This entry searches for the pressure at which the lattice parameter c of B2AsN (P-4m2) is 4.128 Å, allowing 0.003 Å. GFN1-xTB calculations in tblite supply the values. The setup allows runs at 0, 3, 6 and 9 GPa, with no settings in between or beyond these.

I start at 0 GPa, which gives 4.180 Å. The value so far is too high. Since pressure usually shortens the lattice parameters, the next run moves to 3 GPa, which gives 4.161 Å. From the last two runs, a linear estimate gives 8.2 GPa. The closest setting available is 9 GPa, and it gives 4.128 Å. The result is within the tolerance, so no further runs are needed. The search took three runs in total.